Runs with PET-OMat-S in UPET 0.3.1 search for the biaxial strain in the (001) plane that brings the density of Ba2HfTe4 (I4/mmm) to 5.68 g/cm³, within 0.01 g/cm³. The available settings are 0, +0.8, +1.6 and +2.4 %, and nothing in between can be run.

A first calculation at +0.8 % returns 5.81 g/cm³. Current value: too high. It is known that stretching a crystal usually lowers its density. Accordingly, +1.6 % comes next and gives 5.74 g/cm³.

Drawing a straight line through the last two results puts the target at about +2.29 %. The run at +2.4 %, the nearest setting, gives 5.68 g/cm³. Here the search ends, since the result is within the tolerance.

The table gives every run, in order of execution.

```json
[
  {"strain (%)": 0.8, "density (g/cm³)": 5.81},
  {"strain (%)": 1.6, "density (g/cm³)": 5.74},
  {"strain (%)": 2.4, "density (g/cm³)": 5.68}
]
```